The target is a density of 7.501 g/cm³, within 0.100 g/cm³, among 14 crystals that contain sulfur. The density is obtained for one candidate at a time from PBE+D3(BJ) calculations in GPAW.

The known mean atomic masses of the candidates are listed in the table below.

<table>
<tr><th>candidate</th><th>structure</th><th>mean atomic mass (u)</th></tr>
<tr><td>NbMoS4</td><td>P-3m1</td><td>52.85</td></tr>
<tr><td>ZrReMo2S8</td><td>P3m1</td><td>60.48</td></tr>
<tr><td>TaWS4</td><td>Pmma</td><td>82.17</td></tr>
<tr><td>TiVWMoS8</td><td>Pmm2</td><td>52.92</td></tr>
<tr><td>Hf3TiS8</td><td>P-3m1</td><td>69.98</td></tr>
<tr><td>W3MoSe2S6</td><td>Cm</td><td>83.15</td></tr>
<tr><td>TiMoS4</td><td>P-6m2</td><td>45.34</td></tr>
<tr><td>Ta2Mo2SeS7</td><td>P3m1</td><td>71.43</td></tr>
<tr><td>W2SnS6</td><td>P3m1</td><td>75.42</td></tr>
<tr><td>Hf5Se4S6</td><td>P-3m1</td><td>93.38</td></tr>
<tr><td>V2W2Se5S3</td><td>Pm</td><td>80.05</td></tr>
<tr><td>PtSnSe2S2</td><td>Pm</td><td>89.31</td></tr>
<tr><td>TiW3Se6S2</td><td>P3m1</td><td>94.78</td></tr>
<tr><td>Pt2TeSeS2</td><td>Cm</td><td>110.14</td></tr>
</table>

Within crystals that contain sulfur, earlier results show a higher density mostly accompanying a higher mean atomic mass, which guides the selection. The first candidate is TiVWMoS8, whose density comes out as 5.086 g/cm³. The result lies below the target. Moving to a higher mean atomic mass, the next candidate is W3MoSe2S6, at 83.15 u, and it gives 7.684 g/cm³. A straight line through the last two results puts the target at a mean atomic mass of about 81.02 u. V2W2Se5S3 comes nearest among those left, at 80.05 u. It gives 7.185 g/cm³. This is too low, so a crystal with a higher mean atomic mass is taken next: TaWS4, whose mean atomic mass is 82.17 u. It gives 7.533 g/cm³. This crystal is therefore the one sought, and the search ends.